Finding the number of layers that gives PbI2 (Cmce) a target minimum direct gap

We look for the number of layers at which PbI2 (Cmce) has a minimum direct gap of 2.369 eV, within 0.030 eV, using LDA calculations in Quantum ESPRESSO 7.5. All structures were taken after a relaxation with rev-vdW-DF2. Calculations are available only at the following settings: 1, 2, 3 and 4 layers.

The first run, at 3 layers, gives 2.230 eV. The value is below the target, but the direction is not yet known, so we try 1 layer. This gives 2.762 eV. The runs at 1 layer and 3 layers lie on either side of the target. At 2 layers, in between, we obtain 2.350 eV. This lies within the tolerance of the target, so the search ends after three runs.

The table below lists every run described above, in the order in which it was made.

| layers | minimum direct gap (eV) |
|---|---|
| 3 | 2.230 |
| 1 | 2.762 |
| 2 | 2.350 |